# Which of the crystals that contain gold has the wanted mean nearest-neighbour distance

The task is to find, among 16 crystals that contain gold, one with a mean nearest-neighbour distance of 2.59 Å ± 0.03 Å. Candidates are calculated one by one with mBEEF in VASP. Known beforehand is the mean atomic mass of every candidate:

\begin{tabular}{lr}
\hline
candidate & mean atomic mass (u) \\
\hline
Au7W (Fm-3m) & 195.3 \\
AlAu2 (I4/mmm) & 140.3 \\
Au2Sn (I4/mmm) & 170.9 \\
TaAu3 (P4/mmm) & 193.0 \\
LiAuIr2O6 (R3) & 68.4 \\
In2Au2Pd (P-3m1) & 146.0 \\
AuGe4 (Ccce) & 97.5 \\
AgAuO2 (R-3m) & 84.2 \\
Cu3Au (P6\_3/mmc) & 96.9 \\
InAu2 (I4/mmm) & 169.6 \\
TiAu4 (I4/m) & 167.1 \\
AgAu (Pmmn) & 152.4 \\
Ca2AuN (R3m) & 72.8 \\
InAu6Sb (Pmm2) & 177.3 \\
In2Au2Sn (P-3m1) & 148.5 \\
InAuSe2 (R-3m) & 117.4 \\
\hline
\end{tabular}

Among crystals that contain gold, those with a higher mean atomic mass mostly have a larger mean nearest-neighbour distance. Earlier results show this. The search uses it.

The first candidate is TiAu4. Its mean nearest-neighbour distance comes out at 2.77 Å. The result lies above the target. Next is AlAu2, with a lower mean atomic mass of 140.3 u. It gives 2.71 Å. Joining the last two results with a straight line gives a target mean atomic mass of about 86.7 u. Next is AgAuO2, the closest left at 84.2 u. It gives 2.11 Å. A straight line through the last two results reaches the target at a mean atomic mass near 129.1 u. The closest candidate still left is InAuSe2 (117.4 u), which gives 2.78 Å. A straight line through the last two results puts the target at a mean atomic mass of about 108.0 u. Of the candidates left, AuGe4 is closest, at 97.5 u. It gives 2.60 Å. This crystal matches the target. The search ends after five runs.